This search asks which pressure gives LiNbO2 (P6_3/mmc) a density of 6.317 g/cm³, to within 0.030 g/cm³. Each step is a PET-MAD-S 1.6 calculation in UPET 0.3.1. Each candidate setting must come from this list: 0, 4, 8 and 16 GPa.

We start at 0 GPa and obtain 5.725 g/cm³. So far the result is too low, and physics points the way: pressure raises the density. The search therefore tries 4 GPa and obtains 5.892 g/cm³. A straight line through the last two runs reaches the target at about 14.2 GPa. The nearest available setting is 16 GPa, and it gives 6.298 g/cm³. The value falls inside the tolerance around the target, which ends the search after three runs.